## Screening point defects in crystals that contain selenium by change in volume per atom

Which of 14 point defects in crystals that contain selenium has a change in volume per atom of -2.0 %, within 0.2 %? The change in volume per atom is calculated with PET-MAD-S 1.6 in UPET for one candidate at a time. Previous calculations provide the distance to the site's neighbours for all candidates.

| candidate | crystal structure | defect | mean distance to neighbours (Å) |
|---|---|---|---|
| Mg4CdTe4Se | R-3m | 25% Sb | 3.0991 |
| Sn2TeSe | R-3m | 25% I | 3.4293 |
| MgCd6Te6Se | Cm | 16.7% In | 2.7993 |
| La2SeS | P4/mmm | P-doped, cell of 32 atoms | 2.9596 |
| Zn2TeSe | P2 | I-doped, cell of 24 atoms | 2.9886 |
| TiSn3Se2S6 | Cm | Cl-doped, cell of 24 atoms | 2.7222 |
| ZnSe | Imm2 | Cl-doped, −0.75% biaxial strain in the (110) plane, cell of 32 atoms | 2.5747 |
| CdCu2GeSe4 | I-42m | Ga-doped, cell of 32 atoms | 2.4152 |
| Cd2SeS | R-3m | 25% Br | 2.9191 |
| ZnCuSe2 | R3m | 12.5% P | 2.2866 |
| Cu2HgSiSe4 | I-4 | Ge-doped, cell of 32 atoms | 2.4143 |
| SnPb3Te3Se | P4/mmm | In-doped, cell of 32 atoms | 3.1825 |
| ScInSe2 | R3m | Br-doped, cell of 28 atoms | 2.8126 |
| Ge2SnTe2Se | Cm | Au-doped, cell of 24 atoms | 3.0490 |

Among point defects in crystals that contain selenium, a larger distance to the site's neighbours has mostly gone together with a larger change in volume per atom in earlier results, and the choice of candidates follows this trend.

1. First, Br-doped ScInSe2 is calculated. Its change in volume per atom comes out as 2.9 %.
2. The result is too high. The next candidate therefore has a smaller distance to the site's neighbours: ZnCuSe2 with 12.5% P, at 2.2866 Å, which gives -2.0 %.

The result agrees with -2.0 % within the tolerance, which identifies this crystal as the one sought.